# Setting the mean nearest-neighbour distance of Ga2O3 (R-3) by variation of strain along [0001] under uniaxial stress

Target for this series: a mean nearest-neighbour distance of 1.915 Å for Ga2O3 (R-3), within 0.001 Å, by adjusting the strain along [0001] under uniaxial stress. Calculations are done with PBEsol in the unnamed code. No settings other than -2.4, -1.2, 0, +1.2 and +2.4 % could be computed in this series.

The initial run at 0 % returned 1.919 Å. Given that stretching a crystal usually moves its atoms apart, a value that is too high indicates on which side the next setting should lie. Accordingly, -2.4 % was chosen and gave 1.911 Å. The last two results, joined by a straight line, indicate roughly -1.2 %. At -1.2 %, the closest setting, the result was 1.915 Å. The result agrees with the target of 1.915 Å within the tolerance, so no further runs are needed. The search took three runs.